The pressure at which MgCl2 (R-3m) reaches a chosen volume per atom

The question is which pressure gives MgCl2 (R-3m) a volume per atom of 19.6 Å³, to within 0.1 Å³, and it is answered by LDA calculations in Quantum ESPRESSO 7.5. Calculations are available only at 0, 1, 2 and 4 GPa, so the answer has to be chosen from among these settings.

At 0 GPa, the first run gives a value of 20.9 Å³. The result up to now is too high. It is known that pressure lowers the volume per atom, so the setting should be changed in that sense, and we therefore try 2 GPa, obtaining 19.6 Å³. The result agrees with 19.6 Å³ to within the tolerance, and no further runs are needed.